At which biaxial strain in the (001) plane does CoIr2Ru (C2/m) have a volume per atom of 13.78 Å³? A deviation of up to 0.03 Å³ is accepted. The search uses PBE calculations run in Quantum ESPRESSO. Only the settings -1.6, -0.8, 0, +0.8 and +1.6 % are available for runs.

The search starts at 0 %. The result is 13.50 Å³. The current value is too low. It is known that stretching a crystal usually gives it more volume. The next setting is chosen on that basis. The run uses +0.8 %. It gives 13.64 Å³.

Drawing a straight line through the last two runs puts the target at about +1.60 %. The run is made at +1.6 %, as close as possible. It gives 13.79 Å³. The tolerance is met. The search concludes with three runs in total.